**Crystals that contain selenium: which one has the wanted density**

The target is a density of 4.92 g/cm³, with a tolerance of 0.05 g/cm³. There are 10 crystals that contain selenium to choose from. Each density comes from a MACE-MPA-0 calculation in MACE 0.3.16. The mean atomic mass is already known for each candidate. It is listed below.

```
candidate	structure	mean atomic mass (u)
Ge2BiSbTe2Se3	Cm	108
Cu2GeSe3	Cm	73
Mg2ZnCd3Te2Se4	Cm	85
ZnSiSe3	R3c	66
Li2ZnSeO	P4/mmm	35
Mg5HgSe2S4	P3m1	51
In2Se3	Pnma	93
GaInTeSe	Ima2	98
In2SeS	P4/nmm	85
Sn2SeS	Pmmn	87
```

The choice of candidate relies on earlier results for crystals that contain selenium. In those results, the density is mostly higher where the mean atomic mass is higher.

The first candidate is Sn2SeS. Its density comes out as 5.46 g/cm³. The value is too high. The next crystal, Cu2GeSe3, has a lower mean atomic mass of 73 u. The result is 5.40 g/cm³. The value exceeds the target. The search moves to a lower mean atomic mass. ZnSiSe3 has 66 u and gives 5.14 g/cm³. This lies above the target. Next is Mg5HgSe2S4, whose mean atomic mass is lower, at 51 u. Its result is 3.35 g/cm³. The search stops with no crystal found. To fit, a crystal would need a mean atomic mass of at least 51 u and at most 66 u. This follows from the results of four runs and from the rule used to pick candidates. No remaining candidate has such a mean atomic mass. The nearest value came from ZnSiSe3, which has 5.14 g/cm³.